**Selecting from crystals that contain lithium by density**

Using PBE in VASP, candidates from 9 crystals that contain lithium are calculated one after another until one has a density of 1.249 g/cm³, within 0.100 g/cm³. Known mean atomic masses of the candidates:

```
candidate  structure  mean atomic mass (u)
Li3ReBi        Pm-3m                 83.20
LiSnF3        P4/mmm                 36.53
Li3H2            R32                  4.57
NaLiS2          R-3m                 23.51
LiCu          P4/mmm                 35.24
LiSnF4        P4/mmm                 33.61
LiSc3          P-6m2                 35.45
Li3SiS6        Fm-3m                 24.13
LiSe6         P6/mmm                 68.68
```

Earlier results show a pattern for crystals that contain lithium. Those with a higher mean atomic mass mostly also have a higher density, which guides the next pick. Calculated first, LiSnF4 has a density of 2.709 g/cm³. Too high. Next comes Li3H2, with a lower mean atomic mass of 4.57 u, giving 0.755 g/cm³. Too low. Next comes NaLiS2, with a higher mean atomic mass of 23.51 u, giving 2.217 g/cm³. After three runs, the search stops without a result. The results so far and the rule behind the search put the mean atomic mass of the wanted crystal between 4.57 u and 23.51 u. No untried candidate lies in that range. The closest result was Li3H2, with 0.755 g/cm³.